We search for the biaxial strain in the (100) plane at which the volume per atom of Ge3Sb2Te3S3 (Cm) equals 28.550 Å³ within 0.060 Å³, using r2SCAN in VASP 6.6.1. Runs can only be done at -1.5, -0.75, 0, +0.75 and +1.5 %. Nothing in between is available.

Starting at -1.5 %, the calculation returns 27.859 Å³.

We know that stretching a crystal usually gives it more volume. With the value so far too low, the next setting to try is -0.75 %. It gives 28.145 Å³.

A straight line through the two latest runs crosses the target at about +0.31 %. The run at 0 %, nearest to this, gives 28.448 Å³.

The last step went the right way but not far enough, so the next run is at +1.5 %. It gives 29.031 Å³.

Since the results at 0 % and +1.5 % bracket the target, we try +0.75 %, which lies in between, and obtain 28.736 Å³.

Neither 0 % nor +0.75 %, adjacent among the available settings, gives a result within the tolerance, although their results enclose 28.550 Å³. The closer of the two is 0 % with 28.448 Å³. A linear estimate places the crossing at about +0.27 %.